Which of the crystals that contain vanadium has the density of states near the Fermi level we want

Which of 13 crystals that contain vanadium has a density of states near the Fermi level of 0.641 states/eV per atom, within 0.030 states/eV per atom? To find out, we run PW91 calculations in VASP, one candidate per run. Before any of these calculations, the crystal structures had been relaxed with PBEsol, which is another method.

The table gives the mean atomic mass for all the candidates, known beforehand.

```
candidate                 mean atomic mass (u)
V2N (P-31m)                                 39
V2SeO2 (I4/mmm)                             43
V2ZnAl (P4/mmm)                             49
VSe (wurtzite)                              65
VWO5 (I4mm)                                 45
TiVO4 (Cmmm)                                27
VBiSe4 (Cmmm)                               96
Ti2TaVC4 (C2/m)                             47
SrVO3 (cubic perovskite)                    37
VAlAsN (P3m1)                               42
VPdSi (P4/nmm)                              62
ZrVSiGe (Pmm2)                              61
VSe (NiAs type)                             65
```

We can lean on earlier results here. For crystals that contain vanadium, a higher mean atomic mass mostly comes with a higher density of states near the Fermi level.

Starting with ZrVSiGe, we get a density of states near the Fermi level of 0.853 states/eV per atom. The result exceeds the target, and the search turns to a lower mean atomic mass. The choice is VWO5, at 45 u, which yields 0.317 states/eV per atom. A linear estimate from the last two results suggests a mean atomic mass of roughly 55 u. The nearest remaining candidate is V2ZnAl, with 49 u, and it gives 0.722 states/eV per atom. The value is too high. A crystal with a lower mean atomic mass is taken next, Ti2TaVC4 (47 u), and gives 0.373 states/eV per atom. Between 47 u and 49 u: that's the mean atomic mass the wanted crystal should have, judging by the results and the rule we followed. Unfortunately, none of the untried candidates has a mean atomic mass in that interval, so there's nothing left to pick. Of the four runs we made, the one that got nearest was for V2ZnAl, at 0.722 states/eV per atom.